Our task is to find the biaxial strain in the (0001) plane for which the mean nearest-neighbour distance of ScInN2 (R3m) comes to 2.1084 Å, allowing a deviation of 0.0009 Å. The calculations are done with PBEsol in VASP 6.6.1. The available settings are -1.6, -0.8, 0, +0.8 and +1.6 %. Any answer therefore has to be one of these values.

To start, we try 0 %, which gives 2.1044 Å. The result so far is too low. Since stretching a crystal usually moves its atoms apart, the next setting should lie on the side that corrects this, so we ran +1.6 %, which gave 2.1129 Å. The last two runs define a straight line, and it meets the target at about +0.75 %. Since +0.8 % is the nearest setting we can use, we run there and find 2.1088 Å. This meets the target within the tolerance, and the search stops here. All together, three runs were made.

Here are the same runs again as a table, in the order in which they were made.

| strain (%) | mean nearest-neighbour distance (Å) |
|---|---|
| 0 | 2.1044 |
| 1.6 | 2.1129 |
| 0.8 | 2.1088 |